The task is to find the biaxial strain in the (001) plane that brings the in-plane stress of HfO2 (Pca2_1) to −4.88 GPa, within 1.00 GPa. Calculations with PBEsol in VASP answer it. We restrict the search to -2, -1, +1 and +2 %, since the setup allows runs at these settings only.

The first run, at −2 %, gives −10.61 GPa.

The last run leaves the value too low. It is known that more stretching needs more tensile stress. Accordingly, the next run takes −1 %, giving −5.14 GPa. The result matches −4.88 GPa within the tolerance, and the search stops after two runs.